At which isotropic strain does the energy above the undeformed crystal of ZnS (wurtzite) reach 35 meV/atom, within 2 meV/atom? Calculations with PBEsol in the unnamed code are used to find out. Results can be obtained at +0.6, +1.2, +1.8, +2.4 and +3 %, but not at intermediate settings.

At +1.8 %, the starting point, the result is 13 meV/atom. The current result is too low, and the energy rises as the crystal is deformed further. This points to +2.4 % as the next setting. The run there gives 23 meV/atom. The target has not yet been reached in this direction, so +3 %, further along, is tried next and gives 35 meV/atom. This meets the tolerance. The search is complete.

The table gives every run in order of execution.

\begin{tabular}{lr}
\hline
strain (\%) & energy above the undeformed crystal (meV/atom) \\
\hline
1.8 & 13 \\
2.4 & 23 \\
3 & 35 \\
\hline
\end{tabular}